Searching single layers for a target in-plane Young's modulus

This record follows a search through 10 single layers for an in-plane Young's modulus of 80.04 N/m, within 2.00 N/m. Each candidate is calculated in turn with r2SCAN, using the unnamed code. The mean nearest-neighbour distance of each candidate is known from earlier calculations and is listed below.

| candidate | mean nearest-neighbour distance (Å) |
|---|---|
| Ti2WTe3Se3 | 2.605 |
| InBiTe3 | 2.993 |
| CdBr2 | 2.794 |
| Pb2BrN | 2.446 |
| TiSe2 | 2.555 |
| Sn2BrN | 2.368 |
| ZrHf2SeS5 | 2.562 |
| ZrHf2S6 | 2.550 |
| VS2 | 2.360 |
| Al4Ga2Se3S3 | 2.371 |

Earlier results for single layers show that those with a larger mean nearest-neighbour distance mostly have a lower in-plane Young's modulus. This guides the choice of the next candidate.

For the first candidate, InBiTe3, the in-plane Young's modulus comes out as 56.96 N/m. Too low. Moving to a smaller mean nearest-neighbour distance, the search takes CdBr2, at 2.794 Å, which returns 26.35 N/m. With CdBr2 the value moved the wrong way, despite its mean nearest-neighbour distance. Other factors matter too, and the search goes on. Since the value falls short of the target, VS2 was taken next because of its smaller mean nearest-neighbour distance of 2.360 Å. The result is 99.87 N/m. Drawing a straight line through the last two results, we expect the target near a mean nearest-neighbour distance of 2.477 Å. Pb2BrN, with 2.446 Å, is the nearest remaining candidate and gives 42.19 N/m. From a linear estimate based on the last two results, the target should lie at a mean nearest-neighbour distance of roughly 2.390 Å. We take Al4Ga2Se3S3, whose mean nearest-neighbour distance of 2.371 Å is nearest, and get 80.69 N/m. This is the crystal we were looking for, and the search ends here.